# Setting the film height of Pd2TeSeS2 (single layer) by biaxial strain in its plane

We need the biaxial strain in its plane that brings the film height of Pd2TeSeS2 (single layer) to 1.59 Å, within 0.01 Å. Runs are made with PET-OMat-S in UPET 0.3.1. Runs are possible at -1, 0, +1 and +2 % only.

At 0 %, the first calculation gives 1.64 Å.

That is too high. One run does not show which way to go, so a second run is made at +1 %. It gives 1.59 Å. The target was 1.59 Å. This result is within the tolerance, so the search stops.